# The maximum zone-centre phonon frequency without LO shift of crystals of space group P6_3/mmc and the search for a match

The search covers 9 crystals of space group P6_3/mmc. The goal is a maximum zone-centre phonon frequency without LO shift of 297.54 cm⁻¹, within 8.00 cm⁻¹. One by one, candidates get an HSE06+D3 calculation in VASP.

Earlier calculations supply one number per candidate: its volume per atom. The table gives these numbers.

```
candidate,volume per atom (Å³)
WSe2,20.218
GaS,21.970
MoS2,17.637
InS,26.848
WS2,17.946
AlS,22.053
MoSe2,20.110
GaSe,25.030
InSe,30.209
```

The choice follows a trend seen in earlier results for crystals of space group P6_3/mmc. In these crystals, the maximum zone-centre phonon frequency without LO shift mostly falls as the volume per atom rises. A larger volume per atom usually means a lower maximum zone-centre phonon frequency without LO shift.

For AlS, the first candidate, the maximum zone-centre phonon frequency without LO shift is 509.86 cm⁻¹. Too high. InSe has a larger volume per atom, namely 30.209 Å³, so it comes next. It gives 229.72 cm⁻¹. A straight line through the last two results puts the target at a volume per atom of about 28.234 Å³. Of the crystals left, InS comes closest, at 26.848 Å³. It gives 299.05 cm⁻¹. That matches the target of 297.54 cm⁻¹. The search ends here, after three runs.